Target: a transverse strain of -0.39 % ± 0.04 % for Fe3P (I-4). The setting varied is strain along [001] under uniaxial stress, and each run is a PET-OMat-S calculation in UPET. The available settings are limited to -1, -0.5, +0.5 and +1 %.

A first calculation at -1 % returns 0.36 %.

It is known that a crystal that is stretched in one direction usually shrinks across it. As the value at this point was too high, -0.5 % was chosen next and returned 0.17 %.

A straight line through the last two runs reaches the target at about +0.97 %. The nearest available setting is +1 %, which gives -0.39 %.

That lies close enough to -0.39 %, and the search stops after three runs.

The table below lists every run described above, in the order in which they were carried out.

```
strain (%),transverse strain (%)
-1,0.36
-0.5,0.17
1,-0.39
```